A band gap of 0.43 eV, within 0.05 eV, is sought among 13 crystals of space group C2, calculating the candidates one by one with PBEsol in GPAW 26.7.0.

Earlier calculations give the formation energy of each candidate, as listed in the table below.

| candidate | formation energy (eV/atom) |
|---|---|
| TiNbSi2Ge2 | −0.5547 |
| In2AgAuSn6 | −0.0714 |
| AlGa3Ag4Te8 | −0.2486 |
| GaIn3Cd2S8 | −0.6039 |
| MgHg2Se3 | −0.5139 |
| In2CoAuSn6 | −0.1157 |
| LuSbP | −0.7521 |
| AlCuBi2P2 | 0.0487 |
| Al2Ga2SbAs3 | −0.2916 |
| In2Au2Se3O3 | −0.4906 |
| HfSn3Se2S6 | −0.6505 |
| SnCO4 | −1.1340 |
| SiGeSn2O8 | −1.7759 |

The choice is guided by earlier results for crystals of space group C2, in which the band gap is mostly smaller where the formation energy is higher.

The calculation for In2CoAuSn6, taken first, yields 0.00 eV.

The result is too low, which points to a lower formation energy. The next candidate is therefore Al2Ga2SbAs3, with a formation energy of −0.2916 eV/atom, and it gives 0.76 eV.

A straight line through the two latest results suggests a formation energy near −0.2152 eV/atom. The remaining crystal closest to it is AlGa3Ag4Te8 (−0.2486 eV/atom), with a result of 0.43 eV.

This crystal matches the target, and the search ends here.